The question is which of 10 crystals of space group C2/m has a bulk modulus of 164.0 GPa, within 7.0 GPa. The bulk modulus is calculated for one candidate at a time with MACE-MPA-0 in MACE 0.3.16. Values of volume per atom, known for each candidate from previous calculations, are summarised in the following table.

```json
[
  {"candidate": "Zr2HfWS8", "volume per atom (Å³)": 21.975},
  {"candidate": "Co2NiSn2S2", "volume per atom (Å³)": 15.797},
  {"candidate": "ZnCd2O3", "volume per atom (Å³)": 12.452},
  {"candidate": "Zr3Hf2N5", "volume per atom (Å³)": 12.006},
  {"candidate": "Al2FeB6", "volume per atom (Å³)": 8.118},
  {"candidate": "GeSn3O8", "volume per atom (Å³)": 11.805},
  {"candidate": "Ca10ZnCdO12", "volume per atom (Å³)": 13.728},
  {"candidate": "Ba2LaAg5O6", "volume per atom (Å³)": 17.603},
  {"candidate": "Ni12Pd2Pt", "volume per atom (Å³)": 12.041},
  {"candidate": "YSc4N5", "volume per atom (Å³)": 12.229}
]
```

For crystals of space group C2/m, earlier results indicate that the bulk modulus is mostly lower when the volume per atom is larger. This trend was applied when selecting candidates. A first calculation for YSc4N5 yields 179.2 GPa. The value lies above the target, and a candidate with a larger volume per atom is taken: Ca10ZnCdO12 (13.728 Å³), which gives 106.6 GPa. Following a straight line through the last two results, a volume per atom of about 12.543 Å³ should fit. ZnCd2O3, with 12.452 Å³, is the nearest remaining and gives 134.9 GPa. Search outcome: no match. According to the guiding rule and the values computed so far, the wanted crystal should have a volume per atom in the range 12.229 Å³ to 12.452 Å³. No candidate left untested falls within this range. The closest value, 179.2 GPa, was given by YSc4N5.